Finding a target minimum direct gap within crystals of three elements

One candidate at a time, PBEsol calculations in Quantum ESPRESSO give the minimum direct gap of 10 crystals of three elements until one reaches 1.7 eV, within 0.1 eV. Below, the volume per atom of each candidate, taken from earlier calculations.

| candidate | volume per atom (Å³) |
|---|---|
| HfSnO4 (Cmmm) | 12.365 |
| ZnGa2O4 (spinel) | 10.381 |
| CsPbBr3 (Amm2) | 39.226 |
| KZnAs (P6_3/mmc) | 25.696 |
| CsClO4 (P4_2/nmc) | 19.775 |
| K4PbTe3 (I4/mcm) | 35.222 |
| Si5PbN8 (I-4) | 10.696 |
| LaAlO3 (P6_3/mmc) | 13.420 |
| KMgH3 (cubic perovskite) | 12.506 |
| ScBiO3 (P6_3/mmc) | 15.039 |

Earlier results for crystals of three elements show that a larger volume per atom mostly goes with a smaller minimum direct gap. This guides the choice.

Starting with CsClO4 gives 5.7 eV. To bring the value down, the next candidate has a larger volume per atom: CsPbBr3 (39.226 Å³). It returns 1.7 eV. This is the crystal that was looked for.